The task is to identify, among 11 crystals of four elements, a crystal whose effective hole mass equals 1.7 mₑ within 0.1 mₑ. Calculations are performed with PBE in CP2K 2026.2 for one candidate at a time. The structures used here were not relaxed in the present calculations but had previously been relaxed with PBEsol. The following table lists the minimum direct gap of each candidate, as known from earlier calculations.

```
candidate    structure  minimum direct gap (eV)
KInBrCl           P4mm                     2.88
Al3GaAsP3           Cm                     1.76
LaLuTa2O8           C2                     4.09
Sn2Pb4P2O13       Imm2                     1.46
Sr2CaWO6          Pmmn                     2.99
KScTi2O6         I-42m                     2.04
YGa2InO6         P-3m1                     2.24
Na2WSnO6           R-3                     3.00
AlIn5As2P4          Cm                     0.66
ScHf2TaO8          I-4                     4.04
AlGaBN3           P3m1                     3.31
```

For crystals of four elements, earlier results indicate that a larger minimum direct gap mostly comes with a larger effective hole mass, so the next candidate is picked accordingly. The calculation for KInBrCl, the first candidate, yields 1.1 mₑ. The result is below the target, so we continue with AlGaBN3, a candidate with a larger minimum direct gap (3.31 eV), and obtain 0.6 mₑ. Against the expectation, the value for AlGaBN3 lies further from the target, which shows that the minimum direct gap does not determine the outcome by itself. We proceed with the search. Because the last result is too low, we move to LaLuTa2O8, whose minimum direct gap of 4.09 eV is larger. The calculation yields 2.1 mₑ. The straight line through the last two results hits the target near 3.88 eV in minimum direct gap. Of the crystals left, ScHf2TaO8 is nearest, with 4.04 eV. It comes out at 1.7 mₑ. This crystal thus meets the target within the tolerance, which concludes the search after four runs.